At which biaxial strain in the (001) plane does PtSn3Se8 (C2/m) attain an in-plane stress of 0.732 GPa within 0.080 GPa? I address this question with rev-vdW-DF2 in VASP. Only the settings -1, -0.5, +0.5 and +1 % could be computed, so the answer has to be chosen from among them.

A first calculation at -1 % results in -0.802 GPa. At this point my result was too low. It is known that more stretching needs more tensile stress, so the next setting I chose was +0.5 %, and it yielded 0.377 GPa.

A straight line through the last two runs reaches the target at about +0.95 %. The nearest available setting is +1 %, which gives 0.732 GPa. The result agrees with 0.732 GPa within the tolerance, which concluded the search. In total I made three runs.